Selection by density among crystals that contain selenium

Which of 14 crystals that contain selenium has a density of 4.3 g/cm³, within 0.2 g/cm³? To answer this, the density is computed for each candidate in turn, with r2SCAN in VASP 6.6.1.

The following table gives the known mean atomic mass of every candidate.

```json
[
  {"candidate": "Cd2TeSe", "structure": "C222", "mean atomic mass (u)": 108},
  {"candidate": "TiSe2", "structure": "Pca2_1", "mean atomic mass (u)": 69},
  {"candidate": "Hg3SnTe2Se2", "structure": "Pmmm", "mean atomic mass (u)": 142},
  {"candidate": "Au2Pd10SeS", "structure": "I4/mmm", "mean atomic mass (u)": 112},
  {"candidate": "Cd5HgSe6", "structure": "P31m", "mean atomic mass (u)": 103},
  {"candidate": "ZrSeO", "structure": "half-Heusler", "mean atomic mass (u)": 62},
  {"candidate": "Cd5HgSe3S3", "structure": "P3m1", "mean atomic mass (u)": 91},
  {"candidate": "Cu4SeS", "structure": "Amm2", "mean atomic mass (u)": 61},
  {"candidate": "In2TeSe", "structure": "R-3m", "mean atomic mass (u)": 109},
  {"candidate": "Ga2Se3", "structure": "R-3c", "mean atomic mass (u)": 75},
  {"candidate": "Lu3Sc5Se", "structure": "P-62m", "mean atomic mass (u)": 92},
  {"candidate": "Si2GeSnSe8", "structure": "P3", "mean atomic mass (u)": 73},
  {"candidate": "Mg2SnSe2S", "structure": "I4mm", "mean atomic mass (u)": 60},
  {"candidate": "Al2Se3", "structure": "R3", "mean atomic mass (u)": 58}
]
```

Earlier results for crystals that contain selenium show that a higher mean atomic mass mostly goes with a higher density. This tendency guided the choice of candidates.

The first calculation, for Au2Pd10SeS, yields a density of 11.7 g/cm³. Since the result is too high, Al2Se3 is chosen next for its lower mean atomic mass of 58 u. Its calculated value is 3.9 g/cm³. A linear estimate based on the two most recent results suggests a mean atomic mass near 61 u. Calculated next is Cu4SeS, the nearest remaining at 61 u, giving 5.9 g/cm³. To lower the result, a candidate with a lower mean atomic mass is selected: Mg2SnSe2S (60 u), giving 4.4 g/cm³. As the result lies within the tolerance, the search ended with this crystal.